Selecting from films with (010) faces that contain oxygen by electron affinity

This entry records a search among 11 films with (010) faces that contain oxygen for one with an electron affinity of 1.4 eV, within 0.1 eV. Candidates are calculated one after another with PBE, using Quantum ESPRESSO. The mean nearest-neighbour distance of each candidate, known from earlier calculations, is listed below.

```
candidate       crystal structure    film  mean nearest-neighbour distance (Å)
Na2ZnGeO4(010)               C2/m   7.6 Å                                1.994
Ta2O5(010)                   Pmmn   6.6 Å                                1.939
Li2TaNbO6(010)               Amm2  13.3 Å                                1.898
MgZn4CdO6(010)                 Cm   5.0 Å                                1.930
HfSiO4(010)                  Cmmm   6.6 Å                                1.837
NbVO5(010)                     Cm   5.6 Å                                1.733
LaTaO4(010)                Cmc2_1   7.5 Å                                2.032
Ba2LaNbO6(010)               C2/m   9.2 Å                                2.171
LaYO3(010)                 P2_1/m   5.7 Å                                2.202
ZnCdO2(010)                    Cm   8.6 Å                                2.006
TiO2(010)                    Pbca  13.9 Å                                1.878
```

Among films with (010) faces that contain oxygen, a larger mean nearest-neighbour distance has mostly gone with a smaller electron affinity in earlier results. The search uses this to pick the next candidate. The search starts with Na2ZnGeO4(010), which gives 3.0 eV. As the result is too high, the search moves to a larger mean nearest-neighbour distance, choosing Ba2LaNbO6(010) (2.171 Å). This gives 2.9 eV. The result exceeds the target, so a crystal with a larger mean nearest-neighbour distance is needed. LaYO3(010), with 2.202 Å, gives 1.4 eV. This is the crystal that matches 1.4 eV, so the search finishes here.